For Zr4WC5 (R-3m), the mean nearest-neighbour distance should come to 2.2874 Å, within 0.0009 Å, and the task is to find the strain along [0001] under uniaxial stress that does this. Calculations are made with PBEsol in VASP. For reference, the settings that can be run are -3, -1.5, 0, +1.5 and +3 %. Values in between cannot be computed directly.

I start at 0 %, which gives 2.2829 Å.

So far the result is too low. It is known that stretching a crystal usually moves its atoms apart. That points to +1.5 % as the next setting, and it gives 2.2874 Å. This lies within the tolerance of the target, so the search ends here.